## Screening crystals of space group I-42m by Debye temperature

Among 12 crystals of space group I-42m, we look for one with a Debye temperature of 269 K, to within 6 K. Candidates are calculated one after another with PET-MAD-S 1.6 in UPET.

For all candidates, the mean atomic mass is known in advance:

```
candidate   mean atomic mass (u)
Li2CdSiS4                  35.33
Ba4HCl4F3                  62.43
MgCd2HgSe4                 95.70
LiCu2SbS4                  48.00
Mg2ZnCdS4                  44.33
GaInTl2Se4                113.65
Cu2HgSiSe4                 83.96
MgZn3Se4                   67.04
BeAg2SnS4                  58.96
Al4GeSb2Se                 62.88
Si7Pb                      50.47
Mg2GaAgS4                  44.31
```

The choice of candidate rests on a trend from earlier results for crystals of space group I-42m. Those with a higher mean atomic mass mostly show a lower Debye temperature.

We start with GaInTl2Se4 and obtain 150 K. The value falls short of the target. A crystal with a lower mean atomic mass is next, Al4GeSb2Se with 62.88 u, and it gives 311 K. Joining the last two results by a straight line gives a mean atomic mass of about 76.12 u. Among those left, Cu2HgSiSe4, at 83.96 u, is nearest. Its result is 238 K. The linear estimate from the last two results places the target near a mean atomic mass of 75.01 u. The closest candidate left is MgZn3Se4 (67.04 u), which yields 274 K. That meets the tolerance. The search ends here after four runs.